# The effective electron mass of crystals of three elements: a search for a target value

Calculations with r2SCAN in VASP 6.6.1 are used to identify which of 10 crystals of three elements reaches an effective electron mass of 1.059 mₑ, within 0.040 mₑ, by taking the candidates one at a time. Before these calculations, the crystal structures had been relaxed with a different method, namely PBEsol. Before the search begins, it helps to recall the band gap of each candidate, which earlier calculations have already provided. These values are given in the following table.

```
candidate,structure,band gap (eV)
Sc5InN6,P2/m,0.900
NaLiO2,Cmcm,2.684
MgGeN2,R-3m,2.987
AlIn2As3,C222_1,0.925
LiCoO2,R-3m,1.857
Ge3PbSe4,Cm,0.354
GeSn3O8,C2/m,1.574
Hf2SeS3,Imm2,0.557
CaZn2As2,P-3m1,0.913
CuAgCl2,R-3m,0.574
```

In earlier results for crystals of three elements, a larger band gap has mostly been accompanied by a larger effective electron mass. We use this trend to decide which of the candidates to examine.

We start with CaZn2As2, for which the calculation gives 0.204 mₑ.

Since the value lies below the target, we turn to a crystal with a larger band gap, namely NaLiO2 with 2.684 eV, and obtain 1.069 mₑ.

Because this result meets the target of 1.059 mₑ within the tolerance, this crystal is the one the search was after.